# A search among sheets that contain sulfur for a specified effective electron mass

Which of 8 sheets that contain sulfur has an effective electron mass of 0.552 mₑ, within 0.007 mₑ? The effective electron mass is calculated for one candidate at a time with LDA in FLEUR MaX-R8.1. The crystal structures had been relaxed beforehand with PBE+D3(BJ). For each candidate, the band gap has already been calculated. These values are as follows.

| candidate | form | band gap (eV) |
|---|---|---|
| WSeS | 4 layers | 0.75 |
| HfSeS | 2 layers | 0.50 |
| PtS2 | 2 layers | 0.68 |
| ZrS2 | 3 layers | 0.84 |
| WS2 | 3 layers | 1.07 |
| HfS2 | 2 layers | 0.95 |
| MoS2 | 2 layers | 1.14 |
| SnS2 | single layer | 1.39 |

The selection is guided by a trend seen in earlier results for sheets that contain sulfur: those with a larger band gap tend to have a larger effective electron mass.

For the first candidate, PtS2, the effective electron mass comes out as 0.356 mₑ. The value lies below the target. Moving to a larger band gap, the next choice is MoS2 (band gap: 1.14 eV), with the result 0.667 mₑ. A linear estimate places the target at a band gap of about 0.97 eV. The closest remaining choice, HfS2 with 0.95 eV, returns 0.409 mₑ. The straight line through the two most recent results reaches the target near a band gap of 1.06 eV. WS2, with 1.07 eV, is the closest candidate left. Its result is 0.548 mₑ. Since the value is sufficiently close to the target of 0.552 mₑ, this is the crystal that was being looked for. The search required four runs.